**Search for the strain along [1-100] under uniaxial stress that sets the minimum direct gap of BN (wurtzite)**

Using G0W0@PBE in VASP, runs at several settings of the strain along [1-100] under uniaxial stress are made until the minimum direct gap of BN (wurtzite) lies within 0.020 eV of 10.012 eV. All calculations start from structures relaxed with LDA. Calculations are available only at -1, 0, +1 and +2 %.

The first run, at -1 %, gives 10.425 eV.

With the extreme setting already giving too high a value, only settings in one direction are left to test. Next is +1 %, with a result of 10.284 eV.

The target is not yet reached in this direction. At +2 %, further on, the value is 10.005 eV.

This meets the target of 10.012 eV within the tolerance, and no further runs are needed.